For Ni3Cu3Sn2 (R-3m), the pressure is sought at which the lattice parameter c equals 20.3304 Å to within 0.0200 Å. The runs are done with PBEsol in the unnamed plane-wave code. The available settings are limited to 0, 2.5, 5, 7.5 and 10 GPa.

The first run, at 0 GPa, gives 20.7309 Å. So far the value was too high. The next setting, 5 GPa, lies on the side indicated by the fact that pressure usually shortens the lattice parameters. Its result was 20.5213 Å. A linear estimate points to roughly 9.6 GPa, so the next run is at the nearest setting, 10 GPa. It gives 20.3375 Å. This is within the tolerance. The search ends after three runs.